Searching crystals of space group C2/m for a given shear modulus

Target: a shear modulus of 177.1 GPa, within 5.0 GPa. Candidates: 9 crystals of space group C2/m. Each is calculated in turn with PET-OMat-S, using UPET.

Each candidate's volume per atom, as found in earlier calculations, is given in the table.

```
candidate  volume per atom (Å³)
NbW3Si8                   13.95
In2Ag3Sn2                 23.09
MnSnS2                    20.91
VW3Si8                    13.50
HfTi3C4                   10.83
Mn2Fe3                    11.23
WMoSi4                    13.63
Hf2Nb4C3                  14.95
Ta3VC4                    10.77
```

In earlier results for crystals of space group C2/m, volumes per atom and shear moduli mostly move in opposite directions. A larger volume per atom thus suggests a lower shear modulus.

The first candidate is WMoSi4. Its shear modulus comes out as 160.3 GPa. The result is below the target. A smaller volume per atom is needed, so VW3Si8 (13.50 Å³) comes next and gives 154.0 GPa. VW3Si8 moved the result away from the target, against the rule of thumb. So volume per atom is not all that counts. The search continues. To raise the result, the next crystal has a smaller volume per atom: Mn2Fe3, 11.23 Å³, giving 75.1 GPa. Mn2Fe3 does not follow the guide, as its result moved away from the target. So more than volume per atom matters, and the search continues. To raise the result, the next crystal has a smaller volume per atom: Ta3VC4, 10.77 Å³, giving 174.7 GPa. The search is over: this is the crystal sought. Total: four runs.